Runs with PBEsol in GPAW search for the pressure that brings the lattice parameter a of Zn2SeS (R3m) to 3.85 Å, within 0.01 Å. Runs are possible only at 0, 1.5, 3 and 4.5 GPa.

At 0 GPa, the first result is 3.88 Å. The value so far is too high. Since pressure usually shortens the lattice parameters, the next setting is 3 GPa. It gives 3.83 Å.

A straight line through the last two runs reaches the target near 1.8 GPa. The nearest available setting is 1.5 GPa, which gives 3.86 Å. This lies within the tolerance. Done in three runs.